My aim was to find the isotropic strain for which the width of the top valence band of CdSe (wurtzite) comes to 1.66 eV with an accuracy of 0.01 eV. I did this with PBE in the unnamed code. My calculations are limited to the settings -3, -2.4, -1.8, -1.2, -0.6 and 0 %.

At -0.6 %, where I began, the value came out as 1.61 eV. With the value too low and only one point so far, I needed a second run to see the trend. At 0 % I got 1.56 eV. A straight line through the last two runs reaches the target at about -1.20 %. The nearest setting I could use was -1.2 %, and it gave 1.66 eV. That is close enough to the target of 1.66 eV, and the search ended after three runs.